Calculations with PET-MAD-S 1.6 in UPET 0.3.1 are used to find a strain along [100] under uniaxial stress for BaSrTa2O6 (P4/mmm). At that setting, the uniaxial stress should equal −2.814 GPa within 0.600 GPa. Calculations are available only at the following settings: -1.6, -0.8, +0.8 and +1.6 %.

The first setting is +1.6 %. It gives 5.202 GPa.
The current value is too high. We recall that more stretching needs more tensile stress. This points to +0.8 % as the next setting, and the calculation gives 2.683 GPa.
The last two runs define a straight line. It meets the target at roughly −0.95 %. The closest setting available is −0.8 %, with a result of −2.976 GPa.
That value falls within the tolerance, and the search stops here.